The task is to pick, from 14 crystals of space group C2/m, one with a band gap of 2.2 eV, allowing 0.2 eV either way. The band gap of each candidate is calculated with HSE06@PBE in GPAW, one at a time. Keep in mind that a different method, PBE, was used to relax the crystal structures before these calculations were done. To guide the search, we can use the mean atomic mass of each candidate, which is already known and given in the table.

| candidate | mean atomic mass (u) |
|---|---|
| NaLi3H8Cl4O4 | 12.88 |
| Li2As3 | 47.73 |
| YAl3O6 | 26.58 |
| Al2GaIn3N6 | 46.02 |
| ZrSi3Ge2N8 | 30.91 |
| Mg4SiGeO8 | 23.28 |
| Na2LaLuS4 | 61.01 |
| TaSbO5 | 54.67 |
| LiPS3 | 26.82 |
| Li5SbO5 | 21.50 |
| Zr3GeO8 | 39.52 |
| Si3Ge | 39.22 |
| Mg3ZnO4 | 25.29 |
| WPb2O5 | 84.78 |

A useful guide here comes from earlier results for crystals of space group C2/m. In these, a higher mean atomic mass is mostly found together with a smaller band gap, and we chose candidates accordingly. The calculation for Li2As3, the first candidate, gives 1.0 eV. We need to bring the value up, so the next crystal should have a lower mean atomic mass. We pick ZrSi3Ge2N8 (30.91 u) and get 2.3 eV. That matches the target of 2.2 eV, and so this crystal is the one sought. The search took two runs in total.